The aim here is to find the biaxial strain in the (010) plane at which YSc6N7 (C2/m) has a density of 4.507 g/cm³, to within 0.010 g/cm³. The runs were done with PBE in SIESTA 5.4.2. Calculations are available only at the following settings: -2, -1, 0, +1 and +2 %.

A first calculation at +2 % yields 4.371 g/cm³.

The value so far is too low. Since stretching a crystal usually lowers its density, the next setting to try is +1 %, which gives 4.440 g/cm³.

From the last two runs, a linear estimate places the target at about 0.0 %. At 0 %, the closest available setting, the result is 4.510 g/cm³.

The search is finished: the result lies within the tolerance, reached in three runs.

Each run discussed above appears in the table below, in the order it was performed.

\begin{tabular}{lr}
\hline
strain (\%) & density (g/cm³) \\
\hline
2 & 4.371 \\
1 & 4.440 \\
0 & 4.510 \\
\hline
\end{tabular}